**Formation energy of crystals that contain aluminium: search for a target value**

Among 10 crystals that contain aluminium, one with a formation energy of −2.528 eV/atom, to within 0.090 eV/atom, is sought. Each candidate is calculated in turn with SOGGA11 in VASP.

The table lists the mean nearest-neighbour distance of each candidate from earlier calculations.

```
candidate,mean nearest-neighbour distance (Å)
Mg2AlAgS4 (Aem2),2.3495
Al2Mo3 (P4/mbm),2.5413
BaAl2O4 (P6_322),1.9329
CaAlBiO (P6_3mc),2.1824
BaAlGaO4 (P6_3),1.9450
CaAlPO (P6_3mc),2.0636
ScAlN2 (P4/nmm),2.0100
Al2RuMo5 (P-4m2),2.5209
CaAlAsO (P6_3mc),2.0904
Ba2Al3GaO8 (P3),1.9365
```

The choice among crystals that contain aluminium is guided by earlier results. Within crystals that contain aluminium, a larger mean nearest-neighbour distance mostly comes with a higher formation energy.

For CaAlBiO, the first candidate, the formation energy comes out as −1.408 eV/atom.

Since the value is above the target, BaAl2O4 is chosen for its smaller mean nearest-neighbour distance of 1.9329 Å. Its result is −2.743 eV/atom.

A linear estimate from the last two results gives a mean nearest-neighbour distance of about 1.9731 Å. Of the remaining candidates, BaAlGaO4 (1.9450 Å) is closest. It yields −2.293 eV/atom.

Too high, so the search moves to a smaller mean nearest-neighbour distance. Ba2Al3GaO8, with 1.9365 Å, gives −2.517 eV/atom.

This is the crystal sought. The search took four runs.